Finding the biaxial strain in the (10-10) plane that gives Zn2CdHgS4 (P3m1) a target minimum direct gap

At which biaxial strain in the (10-10) plane does the minimum direct gap of Zn2CdHgS4 (P3m1) reach 0.733 eV, within 0.005 eV? Calculations with PBEsol in the unnamed code answer this. Calculations are available only at the following settings: -1, 0, +1 and +2 %.

Starting at 0 %, the run gives 0.724 eV.
The result falls short of the target. A second run at +1 %, needed to find the direction, yields 0.637 eV.
Reversing direction, the run at −1 % gives 0.736 eV.
Here the result meets the tolerance, and the search ends.

For reference, the runs are repeated below in the sequence in which they were performed.

| strain (%) | minimum direct gap (eV) |
|---|---|
| 0 | 0.724 |
| 1 | 0.637 |
| −1 | 0.736 |